# The effective electron mass of crystals that contain tin and the search for a target value

I wanted to find out which of 15 crystals that contain tin had an effective electron mass of 0.424 mₑ, within 0.020 mₑ. The candidates were calculated one at a time with PBE in ABINIT. Earlier calculations had given the band gap for each candidate, as shown in the following table.

| candidate | band gap (eV) |
|---|---|
| Zr2Si2GeSnN8 (Pm) | 1.780 |
| SnO2 (I4_1/amd) | 1.346 |
| ZrSi3GeSnN8 (Pm) | 1.908 |
| SrSn2PbO6 (P4/mmm) | 1.022 |
| CsKSnH6O6 (R3) | 3.436 |
| SnSiO4 (P-42_1m) | 1.809 |
| Tl2SnCl6 (Fm-3m) | 2.384 |
| K2SnBr6 (Fm-3m) | 1.160 |
| BaSrTiSnO6 (F-43m) | 2.897 |
| Zr2PtSnS8 (C2/m) | 0.541 |
| GeSnO4 (P-42_1m) | 0.696 |
| WSnO5 (Pmc2_1) | 1.625 |
| NaSn2BiO6 (P4mm) | 1.389 |
| Ca4SnPbO8 (P2/m) | 1.921 |
| Sn3PO4F3 (R3) | 3.865 |

For crystals that contain tin, earlier results had shown that a larger band gap mostly went with a larger effective electron mass. The next candidate was chosen with this in mind.

1. The search began with GeSnO4. Its effective electron mass came out as 0.174 mₑ.
2. This was too low, so a crystal with a larger band gap was chosen next: Ca4SnPbO8, whose band gap was 1.921 eV. It gave 0.434 mₑ.

This crystal was therefore the one sought, found after two runs.